At which pressure does the band gap of Mg2ZnC3N6 (C2/m) reach 4.480 eV, to within 0.040 eV? Calculations with HSEsol in the unnamed plane-wave code answer this. No setting other than 0, 4, 8 and 16 GPa can be run.

A first run is made at 8 GPa. It gives 4.364 eV.

That is too low, and one run does not show which way to go. A second run at 0 GPa gives 4.320 eV.

The step took the value further off. On the other side, at 16 GPa, the result is 4.588 eV.

The search ends without a match. 8 GPa and 16 GPa are neighbours among the available settings, and their results bracket 4.480 eV, yet both fall outside the tolerance. The closer one is 16 GPa, with 4.588 eV. Linear interpolation puts the target at about 12.1 GPa.